Using PBE in Elk, we work through 12 crystals that contain aluminium, one at a time, in search of a band gap of 1.7 eV within 0.1 eV. For the structures, we rely on a prior relaxation with r2SCAN.

The table below lists the known mean atomic mass of every candidate.

| candidate | structure | mean atomic mass (u) |
|---|---|---|
| AlPt | CsCl type | 111.03 |
| AlPd | CsCl type | 66.70 |
| AlSb | zinc blende | 74.37 |
| ZrAl2PbO6 | P4/mmm | 44.84 |
| AlB3P4 | P-43m | 22.91 |
| Al2SbAs | P-4m2 | 62.66 |
| AlP | wurtzite | 28.98 |
| Ta2AlGe | Immm | 115.38 |
| AlIn2P3 | Imm2 | 58.26 |
| TiAl2W | Pmmm | 71.42 |
| AlIn2Sb3 | Imm2 | 103.65 |
| AlBiO3 | R3m | 56.79 |

Earlier results establish a rule that holds for crystals that contain aluminium: as the mean atomic mass rises, the band gap mostly falls. This rule steers the search.

Our first calculation, for AlSb, gives a band gap of 1.2 eV. To bring the result up, we take a crystal with a lower mean atomic mass, namely AlIn2P3 at 58.26 u. Its result is 1.3 eV. We continue with ZrAl2PbO6, whose mean atomic mass is lower at 44.84 u, because the last result is too low. This yields 1.8 eV. The value lies within the tolerance, so this is the crystal in question and no further candidates need checking.